At which share of Br replaced by I does CuBr (zinc blende) reach a band gap of 2.505 eV, within 0.030 eV? We answer that by running HSE06 calculations in VASP 6.6.1. The structures themselves were relaxed beforehand with PBEsol. We can only run it at 0, 25, 50, 75 and 100 %, so those are the settings to pick from.

The first run, at 100 %, gives 2.727 eV. Too high on the first try, and that was at the end of the range, so there is nothing further in that direction. We go to 50 %, which comes out at 2.351 eV. A linear estimate based on the last two runs says about 70 %. The nearest setting we have is 75 %, giving 2.498 eV. That's within the tolerance of the target, so we can stop here.